Identifying, among crystals that contain phosphorus, a crystal with the required minimum direct gap

Which of 12 crystals that contain phosphorus attains a minimum direct gap of 0.65 eV, within a tolerance of 0.05 eV? Candidates are calculated in turn, at the PBE level in CP2K. Structural relaxation had been carried out in advance with PBEsol.

The table below gives the mean atomic mass of each candidate, which is known in advance.

```
candidate,structure,mean atomic mass (u)
Ba3B2P4,P2_12_12_1,62
Ga5As4P,R3m,68
Al4As3P,Amm2,45
Ga2AsP,P3m1,61
Al2SbP,P-4m2,52
Al5As2P3,Imm2,38
YPO4,I4_1/amd,31
BaPTe3,P2_1/c,110
Al5As3P2,Cm,42
Al2SbP,P3m1,52
Al3InP4,P-43m,40
Al4In3As4P3,R3m,60
```

In earlier results for crystals that contain phosphorus, the mean atomic masses and minimum direct gaps have mostly moved in opposite directions, a higher mean atomic mass usually meaning a smaller minimum direct gap. The selection follows this pattern.

We begin with Al4As3P, which gives 1.45 eV. As the result exceeds the target, the next candidate should have a higher mean atomic mass. Al2SbP (P-4m2), with 52 u, yields 0.61 eV. This crystal therefore meets the requirement, and the search is complete.